Search for a target elastic constant C33 in a set of crystals that contain chromium

Which of 10 crystals that contain chromium has an elastic constant C33 of 856.7 GPa, within 9.0 GPa? The elastic constant C33 is calculated for one candidate at a time with PET-OMat-S in UPET. The volume per atom of each candidate is known from earlier calculations and is listed below.

\begin{tabular}{lrr}
\hline
candidate & structure & volume per atom (Å³) \\
\hline
HfCr2N3 & I4/mmm & 10.04 \\
Sr2HfCrO6 & P4/mmm & 13.01 \\
TaCr5N6 & P-6m2 & 8.61 \\
CrFeGe & P6\_3/mmc & 13.09 \\
TaNbCrN3 & P3m1 & 10.15 \\
CrInFeO4 & R3m & 12.56 \\
CsYCr2O6 & P4/mmm & 12.06 \\
CrAlMoC & P6\_3mc & 12.34 \\
CrFe3Si4 & R3 & 11.34 \\
Cs4CrPtF12 & R-3m & 21.67 \\
\hline
\end{tabular}

Previous calculations on crystals that contain chromium show that a lower elastic constant C33 is mostly found together with a larger volume per atom. The next candidate is chosen with this in mind.

1. The search starts with Cs4CrPtF12, and the result is 21.8 GPa.
2. Being too low, the last result points to a smaller volume per atom. TaCr5N6, with 8.61 Å³, is calculated next and gives 857.5 GPa.

The result for TaCr5N6, 857.5 GPa, is within tolerance, completing the search after two runs.